We look for the pressure that brings the lattice parameter c of SiO2 (P3_121) to 5.060 Å, allowing a tolerance of 0.009 Å. The calculations use non-SCC DFTB in DFTB+. Since calculations could be done at 0, 3, 6, 9 and 12 GPa only, the question must be answered among these values.

The first run, at 0 GPa, gives 5.329 Å. The value so far is too high. Since pressure usually shortens the lattice parameters, the next setting to try is 3 GPa, which gives 5.176 Å. A linear estimate based on the last two results gives about 5.3 GPa. The closest setting available is 6 GPa, and there the result is 5.109 Å. Fitting a straight line to the last two runs puts the target at about 8.2 GPa. We take 9 GPa, as close as we can get, and find 5.076 Å. We are closer but not there yet. Going further, to 12 GPa, yields 5.054 Å. That is close enough to 5.060 Å, and the search stops after five runs. If we interpolate between the runs, we find that precisely 5.060 Å corresponds to about 11.18 GPa.